Selection of a crystal with a given ionisation energy from films with (110) faces

Sought is a crystal among 10 films with (110) faces whose ionisation energy is 6.2 eV (within 0.2 eV). Candidates are calculated one after the other with AM05, using SIESTA. The crystal structures had been relaxed with PBEsol before these calculations. Values of band gap, known for each candidate from previous calculations, are summarised in the following table.

| candidate | crystal structure | film | band gap (eV) |
|---|---|---|---|
| SiC(110) | zinc blende | 15.4 Å, H-capped | 1.55 |
| NaC(110) | I4_1/acd | 7.1 Å | 3.49 |
| GeO2(110) | rutile | 12.5 Å | 1.37 |
| YScN2(110) | P4/mmm | 4.7 Å | 0.24 |
| Lu2Si2O7(110) | C2/m | 5.3 Å | 3.68 |
| SnSe(110) | – | 8 Å, Se at the surface | 0.70 |
| ScN(110) | rock salt | 9.5 Å | 0.31 |
| HfNF(110) | half-Heusler | 16.3 Å | 3.36 |
| Pb3Te2Se(110) | I4/mmm | 6.3 Å | 1.04 |
| LiAlH4(110) | P-43m | 11.3 Å | 3.68 |

Earlier results for films with (110) faces show that those with a larger band gap mostly have a higher ionisation energy. This was used to guide the choice of candidates.

1. First, Pb3Te2Se(110) is tried, giving 4.4 eV.
2. The result is below the target. HfNF(110), whose band gap is larger (3.36 eV), is calculated next, and 4.8 eV is obtained.
3. Too low a value is found, so the search moves to a larger band gap. For Lu2Si2O7(110), with 3.68 eV, 6.2 eV is obtained.

The search is complete at this point. The crystal sought is this one, found after three runs.